Screening crystals of space group P3m1 that contain selenium by density

Here is the search for a density of 5.375 g/cm³, within 0.060 g/cm³, among 14 crystals of space group P3m1 that contain selenium. The density was calculated for one candidate at a time, with PBE+D3 in CP2K 2026.2.

The mean atomic mass of each candidate, which was already available, is shown in the table that follows.

| candidate | mean atomic mass (u) |
|---|---|
| In4Te2SeS | 103.2 |
| Zn2TeSe | 84.3 |
| Na2Li2SeS3 | 29.4 |
| Sn4SeS7 | 64.9 |
| Sn3TeSeS4 | 76.8 |
| Sn2TeSeS2 | 84.7 |
| GeSeS | 61.2 |
| Zn4TeSe2S | 72.4 |
| Sn4Te2Se5S | 96.4 |
| GaIn2SeS3 | 67.8 |
| Sn3Se2S4 | 71.4 |
| Cd2SeS | 84.0 |
| HgCdSe2 | 117.7 |
| Zn3HgSe4 | 89.1 |

Earlier results for crystals of space group P3m1 that contain selenium show that those with a higher mean atomic mass mostly have a higher density, and I used that to guide the choice.

1. First up was Sn4SeS7, at 4.529 g/cm³.
2. Since the result is below the target, I picked Cd2SeS, whose mean atomic mass is higher, at 84.0 u. It came out at 5.175 g/cm³.
3. A linear estimate based on the last two runs points to a mean atomic mass of about 89.9 u, so I took Zn3HgSe4, whose mean atomic mass of 89.1 u is the nearest remaining. It gave 6.051 g/cm³.
4. With the result too high, I turned to Zn2TeSe, which has a lower mean atomic mass (84.3 u), and obtained 5.414 g/cm³.

So this is the crystal in question, and the search ended after four runs.